Mean nearest-neighbour distance of CaTiO3 (I4/mcm) as a function of biaxial strain in the (001) plane

Using SevenNet 0.13.0 with SevenNet-l3i5, we search for the biaxial strain in the (001) plane that brings the mean nearest-neighbour distance of CaTiO3 (I4/mcm) to 2.0684 Å within 0.0010 Å. The accessible settings are restricted to -2.4, -1.2, 0, +1.2 and +2.4 %.

At 0 %, the result is 2.0599 Å. The current value is too low, and stretching a crystal usually moves its atoms apart. The search therefore moves to +2.4 %, with 2.0689 Å. This satisfies the tolerance, and the search is complete after two runs. An exact 2.0684 Å would follow at about +2.27 %, interpolated between runs.